## YGaN2 (P3m1): finding the biaxial strain in the (11-20) plane that gives a chosen mean nearest-neighbour distance

We seek the biaxial strain in the (11-20) plane at which the mean nearest-neighbour distance of YGaN2 (P3m1) comes to 1.9883 Å, within 0.0010 Å. Each run is a calculation with LDA in VASP 6.6.1. Only the settings -2.25, -1.5, -0.75 and 0 % can be computed.

A first calculation at 0 % gives 2.0025 Å.

The current value is too high. Since stretching a crystal usually moves its atoms apart, the setting should move accordingly. The next run uses -0.75 %. Its value is 1.9948 Å.

By a linear estimate, the target lies at about -1.38 %. The closest setting we can use is -1.5 %, which gives 1.9880 Å.

The tolerance is satisfied. The search therefore ends.

The table below lists all runs described above in the order in which they were made.

```
strain (%)  mean nearest-neighbour distance (Å)
0                                        2.0025
-0.75                                    1.9948
-1.5                                     1.9880
```